Target: a lattice parameter a of 13.4058 Å ± 0.0200 Å for Cd2Ge2As3P (C2). Parameter varied: share of As replaced by Bi. Method: PBEsol, VASP. The available settings are limited to 0, 33.3, 66.7 and 100 %, and each run uses one of these.

The first run is made at 33.3 % and gives 12.8077 Å. This is too low. As the direction is not yet known, a second run is made at 0 %, giving 12.5992 Å. Wrong direction. A run on the opposite side, at 66.7 %, returns 13.4107 Å. The result agrees with the target of 13.4058 Å to within the tolerance, so the search is complete after three runs.